**How the biaxial strain in the (0001) plane controls the strain normal to the plane of ZnO (wurtzite)**

Our question concerns ZnO (wurtzite): what biaxial strain in the (0001) plane brings its strain normal to the plane to 1.636 %, give or take 0.300 %? To find out, we run PET-MAD-S 1.6 calculations in UPET. Keep in mind that runs are available only at -3, -1.5, +1.5 and +3 %, so the answer has to be one of these values.

The first calculation, at -3 %, yields 2.918 %. Since the value is too high and a crystal that is stretched in a plane usually gets thinner across it, there is no need to test settings on the other side. The next run, at -1.5 %, produces 1.452 %. This meets the target of 1.636 % within the tolerance, and the search is complete. Interpolated between the runs, the setting for exactly 1.636 % comes out at around -1.69 %.